## The thickness of a film with (100) faces at which NbWSi4 (C2/m) attains a specified mean nearest-neighbour distance

For NbWSi4 (C2/m), the question is which thickness of a film with (100) faces yields a mean nearest-neighbour distance of 2.544 Å, within 0.003 Å. The answer is sought through PET-MAD-S 1.6 calculations performed with UPET. Only the settings 4, 8, 12.1 and 16.1 Å are accessible to the calculations.

Starting at 16.1 Å, the value obtained is 2.574 Å. An extreme setting was used for the first run, and the resulting value exceeded the target. The remaining settings all lie on one side of it. Of these, 12.1 Å came next and gave 2.559 Å. The change was in the right direction but insufficient. Continuing to 8 Å yields 2.543 Å. With this result inside the tolerance, the search stops.